The aim is to establish the pressure for which the density of K2ZrWO6 (P4/mmm) lies within 0.020 g/cm³ of 5.835 g/cm³. To this end, runs at several settings were made with PBEsol in VASP 6.6.1. The available settings are restricted to 0, 3, 6, 9 and 12 GPa, and no intermediate values can be computed.

A first calculation at 0 GPa yields 5.646 g/cm³. The next run uses 6 GPa and gives 5.839 g/cm³. This setting was chosen because the value so far was too low, and pressure raises the density. This value lies within the tolerance, so no further runs are needed. An interpolation between the runs places the exact value of 5.835 g/cm³ at approximately 5.88 GPa.